# Setting the Fermi velocity of Cu3Au (Cu3Au type) through the shear strain between [110] and [001]

The aim here is to find the shear strain between [110] and [001] at which Cu3Au (Cu3Au type) has a Fermi velocity of 8.33 ×10⁵ m/s, within 0.01 ×10⁵ m/s, using PBEsol calculations in GPAW 26.7.0. Calculations can be carried out only at 0, +0.75, +1.5 and +2.25 %, so any answer is restricted to these settings.

Starting at 0 % gives a value of 8.27 ×10⁵ m/s. With the first run at the limit of the range giving too low a value, the remaining settings all lie on one side of it. Of these, +1.5 % is taken next. The result is 8.33 ×10⁵ m/s. The result is close enough to 8.33 ×10⁵ m/s, and the search stops here after two runs.